We search 12 copper-doped crystals for a crystal with a substitution energy of 1.3 eV, accepting deviations up to 0.1 eV. Each candidate is calculated separately with MACE-MPA-0 in MACE 0.3.16.

The following table lists the distance to the site's neighbours of each candidate, as known from earlier calculations.

<table>
<tr><th>candidate</th><th>crystal structure</th><th>defect</th><th>mean distance to neighbours (Å)</th></tr>
<tr><td>MgZn5O6</td><td>Cm</td><td>Cu-doped, cell of 36 atoms</td><td>2.032</td></tr>
<tr><td>ZrAg5</td><td>P4/mmm</td><td>Cu-doped, cell of 24 atoms</td><td>2.954</td></tr>
<tr><td>GaNi</td><td>CsCl type</td><td>Cu-doped, cell of 32 atoms</td><td>2.564</td></tr>
<tr><td>Ag3BrCl2</td><td>Immm</td><td>Cu-doped, cell of 30 atoms</td><td>2.876</td></tr>
<tr><td>MgZnO2</td><td>P3m1</td><td>Cu-doped, cell of 32 atoms</td><td>2.024</td></tr>
<tr><td>Al4RhRu3</td><td>Im-3m</td><td>Cu-doped, cell of 32 atoms</td><td>2.640</td></tr>
<tr><td>SiC</td><td>P3m1</td><td>Cu-doped, cell of 70 atoms</td><td>2.034</td></tr>
<tr><td>Pd2Pt</td><td>P-3m1</td><td>Cu-doped, cell of 27 atoms</td><td>2.764</td></tr>
<tr><td>Co3Mo</td><td>P6_3/mmc</td><td>Cu-doped, cell of 24 atoms</td><td>2.562</td></tr>
<tr><td>Co2NiIrSi4</td><td>Pm</td><td>Cu-doped, cell of 32 atoms</td><td>2.410</td></tr>
<tr><td>CdAs2</td><td>I4_122</td><td>Cu-doped, cell of 24 atoms</td><td>2.534</td></tr>
<tr><td>TiNiSi4</td><td>P4/mmm</td><td>Cu-doped, cell of 24 atoms</td><td>2.416</td></tr>
</table>

In earlier results for copper-doped crystals, those with a larger distance to the site's neighbours have mostly shown a lower substitution energy, and the selection of candidates relies on this.

1. The calculation for Cu-doped MgZn5O6, the first candidate, yields 2.2 eV.
2. Because the last result is too high, we move to Cu-doped Co2NiIrSi4, whose distance to the site's neighbours of 2.410 Å is larger. The calculation yields 1.2 eV.

The crystal therefore matches the target within the tolerance and is the one the search was looking for.